The aim is to find, among 8 crystals of the CsCl type, a crystal whose elastic constant C44 is 68 GPa to within 2 GPa. The elastic constant C44 was computed with r2SCAN in GPAW, one candidate at a time.

The table below gives the volume per atom for each candidate, as obtained in earlier calculations.

```
candidate  volume per atom (Å³)
ZrRu                       17.3
ScRu                       16.3
BeNi                        8.7
YZn                        22.6
GaNi                       11.9
HfRu                       16.9
AlPd                       14.3
YCd                        26.0
```

For crystals of the CsCl type, earlier results indicate that the elastic constant C44 is mostly lower where the volume per atom is larger. The choice of candidates follows this trend.

1. The search begins with YZn. Its elastic constant C44 is 50 GPa.
2. This is below the target, so we turned to HfRu, whose volume per atom of 16.9 Å³ is smaller. Its result is 87 GPa.
3. This is above the target, so we turned to ZrRu, whose volume per atom of 17.3 Å³ is larger. Its result is 68 GPa.

This crystal satisfies the target of 68 GPa, which ends the search.